Cs2Li2SiO4 (P-1): matching a target mean nearest-neighbour distance by varying the biaxial strain in the (100) plane

The question was at which biaxial strain in the (100) plane the mean nearest-neighbour distance of Cs2Li2SiO4 (P-1) reached 1.9913 Å, within 0.0010 Å. We answered it with PET-OMat-S+D3(BJ) calculations in UPET 0.3.1. Runs were possible only at -3.6, -2.4, -1.2 and 0 %.

First we tried 0 %. That gave 2.0021 Å. The current value was too high. The next step followed from the fact that stretching a crystal usually moves its atoms apart. We chose -1.2 %. It gave 1.9990 Å.

A straight line through the last two runs reached the target at about -4.2 %. The nearest available setting was -3.6 %. It gave 1.9882 Å. A linear estimate put the target at about -2.9 %. The next run used -2.4 %, the nearest setting. Result: 1.9949 Å. Results for the neighbouring settings -3.6 % and -2.4 % bracketed the target of 1.9913 Å. Neither was close enough. The best was -3.6 %, with 1.9882 Å. A straight line between the two results hit the target at about -3.0 %. No setting was found.